This part of the report searches 10 crystals that contain indium for one with a minimum direct gap of 1.02 eV, within 0.06 eV, and the minimum direct gap of each candidate is calculated in turn with r2SCAN in GPAW. The table below gives the formation energy for each candidate, taken from earlier calculations.

```json
[
  {"candidate": "InAgS2 (R-3m)", "formation energy (eV/atom)": -0.550},
  {"candidate": "InB5N6 (Cm)", "formation energy (eV/atom)": -0.795},
  {"candidate": "In2TeS (Ima2)", "formation energy (eV/atom)": -0.462},
  {"candidate": "GaIn3Se4 (I-42m)", "formation energy (eV/atom)": -0.574},
  {"candidate": "YInN2 (C2/m)", "formation energy (eV/atom)": -0.947},
  {"candidate": "Sc3AlInN5 (Imm2)", "formation energy (eV/atom)": -1.480},
  {"candidate": "Al2In3As3P2 (Cm)", "formation energy (eV/atom)": -0.497},
  {"candidate": "GaInTeS (Fmmm)", "formation energy (eV/atom)": -0.339},
  {"candidate": "YScIn2N4 (I-4m2)", "formation energy (eV/atom)": -0.956},
  {"candidate": "NaInSe2 (R-3m)", "formation energy (eV/atom)": -1.010}
]
```

Earlier results for crystals that contain indium show that those with a higher formation energy mostly have a smaller minimum direct gap, and this trend was used to guide the choice of candidates.

1. The first calculation was done for YInN2, and the result is 1.84 eV.
2. Since the result is too high, I chose a crystal with a higher formation energy next, namely InAgS2 (-0.550 eV/atom), and it gives 0.41 eV.
3. A straight line through the last two results puts the target at a formation energy of about -0.719 eV/atom. Of the remaining candidates, InB5N6 comes closest with -0.795 eV/atom, and it gives 1.02 eV.

Finally, InB5N6 gives 1.02 eV, meeting the target of 1.02 eV after three runs.